Target: maximum gap near the Fermi level = 0.36 eV ± 0.03 eV. Candidates: 11 phosphorus-doped crystals. Method: LDA in CP2K, one candidate per run. For each candidate, the distance to the site's neighbours is available from earlier calculations. The values are these:

| candidate | crystal structure | defect | mean distance to neighbours (Å) |
|---|---|---|---|
| Sb4Te3Se3 | – | P-doped, sheet, cell of 20 atoms | 2.611 |
| Cd3Te2Se | P3m1 | P-doped, cell of 36 atoms | 2.496 |
| Mo2Se3S | P3m1 | P-doped, cell of 24 atoms | 2.401 |
| Si2GeC | I-42d | P-doped, cell of 32 atoms | 2.308 |
| AlSe | P-6m2 | P-doped, cell of 32 atoms | 2.304 |
| BiSbTeSe2 | Cm | P-doped, cell of 30 atoms | 2.710 |
| Si2GeSn | R3m | P-doped, cell of 28 atoms | 2.487 |
| GeO2 | P4_2/mnm | P-doped, cell of 48 atoms | 1.747 |
| Cd2HgTe3 | P3m1 | P-doped, cell of 24 atoms | 2.478 |
| Zn6TeSe3S2 | Pm | P-doped, cell of 24 atoms | 2.281 |
| AlGa4Sb5 | Cm | P-doped, cell of 30 atoms | 2.401 |

In earlier results for phosphorus-doped crystals, the maximum gap near the Fermi level mostly falls as the distance to the site's neighbours rises: a larger distance to the site's neighbours goes with a smaller maximum gap near the Fermi level. The candidates are chosen accordingly.

Calculation begins with P-doped Mo2Se3S, which gives 0.20 eV. Since the value lies below the target, P-doped Si2GeC is chosen for its smaller distance to the site's neighbours of 2.308 Å. It yields 0.28 eV. A linear estimate gives about 2.215 Å for the distance to the site's neighbours required. Among the candidates not yet calculated, P-doped Zn6TeSe3S2 is closest at 2.281 Å. Its result is 0.98 eV. Too high. Next: P-doped AlSe, with a larger distance to the site's neighbours (2.304 Å). Result: 0.62 eV. For the target of 0.36 eV, the results so far and the search rule place the distance to the site's neighbours of the wanted crystal between 2.304 Å and 2.308 Å. None of the untried candidates falls within these bounds. The nearest value found was 0.28 eV, for P-doped Si2GeC.